For Zn5CdO6 (R3), the lattice parameter c should come to 15.5826 Å, within 0.0200 Å, and the task is to find the share of Zn replaced by Mg that does this. Calculations are made with PBEsol in VASP 6.6.1. The setup allows runs at 0, 20, 60, 80 and 100 %, with no settings in between or beyond these.

The run at 80 % comes out at 15.6671 Å. The value is too high, but one point does not show the direction. I try 60 % next, which gives 15.7144 Å.

The direction was wrong. On the other side, at 100 %, the value is 15.5742 Å. With this result inside the tolerance, the search is complete after three runs.